**A search among crystals that contain gallium for a wanted value of band gap**

To find a band gap of 0.47 eV, within 0.10 eV, among 13 crystals that contain gallium, I ran PW91 calculations in GPAW 26.7.0 for one candidate after another. From earlier calculations, the volume per atom is already available for all candidates:

| candidate | volume per atom (Å³) |
|---|---|
| GaBP2 (P-4m2) | 16.126 |
| YAl3Ga2N6 (P3m1) | 12.265 |
| SrZn2Ga2 (P4/nmm) | 20.896 |
| ScGaAsP (P3m1) | 25.172 |
| YGaO3 (R-3c) | 11.428 |
| GaP (zinc blende) | 21.233 |
| Ga2Mo (P6_3/mmc) | 17.104 |
| GaInAs2 (P3m1) | 26.639 |
| GaIn3Se4 (I-42m) | 27.733 |
| MgZnGa4O8 (F-43m) | 10.852 |
| AlGaInP3 (P3m1) | 22.696 |
| GaAuAsP (P3m1) | 22.889 |
| Ga6As5N (P31m) | 21.427 |

Earlier results for crystals that contain gallium show that those with a larger volume per atom mostly have a smaller band gap, and this is used to guide the choice of candidates.

The calculation for GaP, the first candidate, gives 1.45 eV. That is too high, so the next candidate should have a larger volume per atom: GaInAs2, at 26.639 Å³. It gave 0.00 eV. Draw a straight line through the last two points. It reaches the target at a volume per atom of roughly 24.887 Å³. ScGaAsP, at 25.172 Å³, is the closest match left. It gives 0.88 eV. I have to report that the search did not turn up the crystal. From the data collected so far, and following the selection rule, its volume per atom ought to lie between 25.172 Å³ and 26.639 Å³. No candidate that has not yet been tried sits in that window. For reference, the closest result was 0.88 eV for ScGaAsP.